**Finding the biaxial strain in the (0001) plane that gives V2Se3S (P3m1) a chosen maximum atomic spin moment**

At which biaxial strain in the (0001) plane does the maximum atomic spin moment of V2Se3S (P3m1) reach 0.391 μB, to within 0.020 μB? We answer this with LDA calculations in CP2K. Only the settings -2, -1, 0, +1 and +2 % are available for runs.

We start at +2 % and obtain 0.779 μB. Starting from an extreme setting gave a value that is too high. That leaves settings on one side only, and the next run, with +1 %, gives 0.697 μB. From the last two runs, a linear estimate places the target at about -2.7 %. At -2 %, the nearest available setting, we obtain 0.377 μB. That is close enough to the target of 0.391 μB, and the search stops.